Among 14 films that contain lanthanum, an ionisation energy of 4.35 eV, within 0.10 eV, is sought. Each candidate is calculated in turn with PBEsol in VASP.

Earlier calculations provide the band gap listed below for each candidate.

```
candidate         crystal structure                   film  band gap (eV)
LaAgO2(11-20)                  R-3m                  3.8 Å          2.816
LaTaO4(010)                  Cmc2_1                 14.7 Å          3.259
KLaTi2O6(100)                 I-42m                  5.5 Å          3.094
LaCuTeO(100)                 P4/nmm                 10.3 Å          1.117
KLaHf2O6(100)                 I-42m                  5.7 Å          3.734
LaCuSeO(100)                 P4/nmm                  4.0 Å          1.127
LaNbSi2O8(100)                I-4m2                  3.4 Å          1.364
LaNbO4(001)                  I4_1/a                  5.7 Å          4.169
LaY3O6(010)                      Cm                  7.3 Å          2.760
LaZnAgAs2(11-20)               P3m1                  6.4 Å          0.445
LaZnSbO(100)                 P4/nmm                  8.4 Å          0.511
La2CdSnO6(001)               P2_1/c                  9.0 Å          1.926
La3Ga3S2O7(100)                   –  8 Å, S at the surface          1.751
KLaTiO4(100)                 P4/nmm                  5.7 Å          2.351
```

Earlier results for films that contain lanthanum show that a larger band gap mostly goes with a higher ionisation energy. This guides the choice of candidates.

1. For KLaTi2O6(100), the first candidate, the ionisation energy is 5.15 eV.
2. This is too high, so the next candidate has a smaller band gap: KLaTiO4(100), with 2.351 eV. It gives 4.30 eV.

This meets the target within the tolerance, so the search ends here with this crystal.